Target: a volume per atom of 24.852 Å³, within 0.100 Å³, for InBSb2 (R3m). Setting varied: pressure. Method: PBEsol in VASP. No setting other than 0, 1.5, 3 and 4.5 GPa can be run.

At 0 GPa, the first run yields 25.569 Å³. The current value is too high, and pressure lowers the volume per atom. This points to 1.5 GPa as the next setting. It gives 24.847 Å³. The result lies close enough to 24.852 Å³, within the tolerance, and the search is complete. An interpolation between runs puts the setting for exactly 24.852 Å³ near 1.49 GPa.